This section searches 10 crystals that contain sulfur for one with a volume per atom of 26.3 Å³, to within 0.6 Å³. Candidates are calculated one at a time with PBE in VASP.

Each candidate's mean atomic mass is known from the outset and is listed below.

\begin{tabular}{lrr}
\hline
candidate & structure & mean atomic mass (u) \\
\hline
Ga2SeS3 & Cmm2 & 52.4 \\
Mg3Cd2S5 & I4/mmm & 45.8 \\
Hf7S & Pm-3 & 160.2 \\
GaS3 & Cu3Au type & 41.5 \\
Be4S & P-43m & 13.6 \\
GaSi3S2 & P-3m1 & 36.3 \\
BiS7 & P4/m & 54.2 \\
ZrSn2S3 & R-3m & 70.8 \\
Cd2S & P3m1 & 85.6 \\
Be7S & R-3 & 11.9 \\
\hline
\end{tabular}

Among crystals that contain sulfur, earlier results show that those with a higher mean atomic mass mostly also have a larger volume per atom. This trend guided the choice of candidates. The first calculation is made for GaS3 and gives 17.3 Å³. As this is below the target, the next candidate is Cd2S, whose mean atomic mass of 85.6 u is higher. Its calculation yields 26.4 Å³. With this result the search is complete: this crystal is the one that was looked for, and it took two runs to find it.